Aim of this series: the strain along [001] under uniaxial stress giving Zn7HgTe7Se (Pm) a mean nearest-neighbour distance of 2.657 Å within 0.001 Å, found from runs with PBE in VASP 6.6.1. Settings available for the runs: -2, -1, 0, +1 and +2 %. Nothing in between could be run.

A first calculation at +1 % gave 2.654 Å. So far the result was too low. It is known that stretching a crystal usually moves its atoms apart. On that basis +2 % was chosen next. It gave 2.658 Å. The search ended here, since the result was inside the tolerance. Total: two runs. Interpolated between runs: exactly 2.657 Å at about +1.75 %.